Calculations with PBEsol in CP2K 2026.2 seek the biaxial strain in the (111) plane at which the volume per atom of CuBC4N4 (P-43m) equals 15.410 Å³, within 0.020 Å³. The possible settings are -2.4, -1.2, 0, +1.2 and +2.4 %. Values between them were not calculated.

The first run, at 0 %, gives 15.640 Å³. So far the value was too high. The search moved to -1.2 % because stretching a crystal usually gives it more volume. This run gave 15.540 Å³. The last two runs define a straight line. It meets the target at about -2.8 %. The next run is at -2.4 %, the nearest setting. The result is 15.418 Å³. This is within the tolerance, and the search ended.